**Tuning the volume per atom of Na3Sb (P6_3/mmc) by biaxial strain in the (11-20) plane**

The question addressed here is at which biaxial strain in the (11-20) plane the volume per atom of Na3Sb (P6_3/mmc) equals 30.313 Å³ to within 0.090 Å³. Calculations with SevenNet-l3i5 in SevenNet 0.13.0 are used to answer it. The available runs are restricted to the settings -2.4, -1.2, 0, +1.2 and +2.4 %.

At 0 %, the first run yields 29.910 Å³.

It is known that stretching a crystal usually gives it more volume. With the present value too low, the appropriate next setting is +2.4 %, and it gives 30.803 Å³.

A linear estimate from the last two runs places the target near +1.1 %. The closest setting available, +1.2 %, yields 30.363 Å³.

This lies within the tolerance, and the search is complete after three runs.